The question here is which of 9 point defects in crystals that contain tungsten has a change in volume per atom of -0.689 %, to within 0.100 %. We calculate the change in volume per atom for one candidate at a time with r2SCAN+D3(BJ) in VASP. We already have the distances to the site's neighbours of all the candidates from earlier work:

```
candidate	crystal structure	defect	mean distance to neighbours (Å)
W3MoTe6S2	Pm	8.33% Cl	2.7056
WSeS	P3m1	P-doped, cell of 36 atoms	2.4269
W2Mo2Se7S	Pm	P-doped, cell of 24 atoms	2.3899
W3MoSe6S2	P3m1	25% Br	2.6937
NbW3Se6S2	P3m1	P-doped, cell of 36 atoms	2.4021
W3MoS8	P-6m2	16.7% Ta	2.4373
W4Te3Se5	Cm	20% P	2.3851
TaWSeS3	P3m1	16.7% Sb	2.9834
NbW2MoS8	Cm	12.5% P	2.4045
```

Previous results for point defects in crystals that contain tungsten point to a trend: a larger distance to the site's neighbours mostly comes with a larger change in volume per atom. The search follows this trend. Starting with W3MoS8 with 16.7% Ta, the result is 0.870 %. Since the value is too high, a crystal with a smaller distance to the site's neighbours comes next. That is W4Te3Se5 with 20% P, at 2.3851 Å, and it yields -0.957 %. From a straight line through the last two results, the distance to the site's neighbours we want is about 2.3928 Å. The nearest remaining candidate is P-doped W2Mo2Se7S (2.3899 Å), giving -1.379 %. For P-doped W2Mo2Se7S, the result moves away from the target, which the rule of thumb did not lead us to expect. Other factors besides the distance to the site's neighbours must play a part, so the search goes on. Since the value is too low, a crystal with a larger distance to the site's neighbours comes next. That is P-doped WSeS, at 2.4269 Å, and it yields -0.668 %. The result meets the target of -0.689 %, so this is the crystal we wanted.